The task: find the biaxial strain in the (100) plane at which Al2SiO5 (Pnma) has a volume per atom of 10.67 Å³, to within 0.03 Å³. Each run is a PBEsol calculation in VASP 6.6.1. The choice is limited to -3, -1.5, 0, +1.5 and +3 %, the only settings at which runs can be made.

Start with 0 %: the result is 10.46 Å³.

Because stretching a crystal usually gives it more volume, a value that is too low points to +1.5 %. That run gives 10.62 Å³.

Right direction, but not far enough. The next run, at +3 %, gives 10.76 Å³.

Neither +1.5 % nor +3 % lands within the tolerance, although their results lie on either side of 10.67 Å³. Of the two, +1.5 % comes closest, with 10.62 Å³. Linear interpolation suggests the target would be met at about +2.0 %.